The goal is a Young's modulus of 273 GPa, within 10 GPa. We test 13 crystals that contain nitrogen one by one, using PET-OMAD-S in UPET. Earlier calculations provide the following values of formation energy.

| candidate | formation energy (eV/atom) |
|---|---|
| YSc3InN5 (R3m) | -1.564 |
| Ga6AsPN4 (P3m1) | -0.286 |
| Ta2NbCN2 (P3m1) | -1.033 |
| Ta3WC2N2 (Cm) | -0.796 |
| Al2InB3N6 (P3m1) | -0.680 |
| AlB3N4 (P-43m) | -1.110 |
| Zr2Hf2N3 (R3m) | -1.697 |
| GaIn2N3 (I-4m2) | -0.168 |
| Sc4AlN5 (C2/m) | -1.896 |
| YSc2N3 (I4/mmm) | -1.965 |
| Zr2AlWN4 (Cm) | -1.091 |
| Sc7InN8 (Cmmm) | -1.804 |
| InBSbN (R3m) | 0.048 |

Among crystals that contain nitrogen, those with a higher formation energy mostly have a lower Young's modulus, according to earlier results. The search uses this trend. The search begins with AlB3N4, which gives 547 GPa. Too high, so a crystal with a higher formation energy is tried: InBSbN, at 0.048 eV/atom, which gives 112 GPa. A straight line gives about -0.381 eV/atom for the formation energy. Among the remaining crystals, Ga6AsPN4 (-0.286 eV/atom) is nearest. The result is 153 GPa. A straight line through the last two results puts the target at a formation energy of about -1.264 eV/atom. Of the remaining candidates, Zr2AlWN4 comes nearest, at -1.091 eV/atom. It gives 277 GPa. It meets the target within the tolerance. The search ends after four runs.